Biaxial strain in the (0001) plane and the minimum direct gap of W2TeSe3 (P3m1)

The target is a minimum direct gap of 0.67 eV for W2TeSe3 (P3m1), within 0.03 eV. To find the biaxial strain in the (0001) plane that gives it, runs with optB88-vdW in CP2K were made. At present, runs can be set up at -3, -1.5, 0, +1.5 and +3 % only.

At 0 %, the first run gives 0.97 eV. The result exceeds the target. To find which way to move, a second run is made at +3 %, with 0.67 eV. The target of 0.67 eV is met within the tolerance, and no further runs are needed.